## Locating a target band gap among crystals that contain aluminium

Which of 9 crystals that contain aluminium has a band gap of 2.463 eV, within 0.100 eV, was determined by calculating the band gap of the candidates one by one with mTASK in VASP. Prior to these calculations, all structures were relaxed at the PBEsol level.

The mean atomic mass of each candidate, which is already known, is listed in the following table.

```
candidate     structure  mean atomic mass (u)
AlGaHgSe2          C2/m                  91.0
Al2PtW           P4/mmm                 108.2
Al2PtMo          P4/mmm                  86.2
Zn3Al3As2PS3         Cm                  46.2
ZnAlPS              R3m                  38.8
Zn3Al3AsP2S3         Cm                  42.5
Al2PtRu          P4/mmm                  87.5
Al2HgSe2           R-3m                  82.5
ZnAlAsS             R3m                  49.8
```

Earlier results for crystals that contain aluminium show that those with a higher mean atomic mass mostly have a smaller band gap. This trend was used to guide the choice of candidates.

The calculation for ZnAlAsS, chosen as the first candidate, yielded 2.916 eV. A crystal with a higher mean atomic mass was required, since the result was too high. For Al2HgSe2, with 82.5 u, the calculation yielded 2.475 eV. Since this result lies within the tolerance, the search was concluded with this crystal.